### Finding the pressure that gives BaIBr (half-Heusler) a chosen band gap

What pressure brings the band gap of BaIBr (half-Heusler) to 4.05 eV? We accept anything within 0.01 eV and find it with PBE calculations in FLEUR. These calculations use structures that were relaxed with a different method, PBEsol. Keep in mind that runs are possible only at 0, 2, 4 and 8 GPa, and at no other setting.

At 0 GPa, our first calculation comes out at 4.15 eV. Since the first run sat at one end of the range and its value was already too high, there is only one direction left to go. So we move to 4 GPa, which gives 4.05 eV. That is within the tolerance, and the search stops after two runs.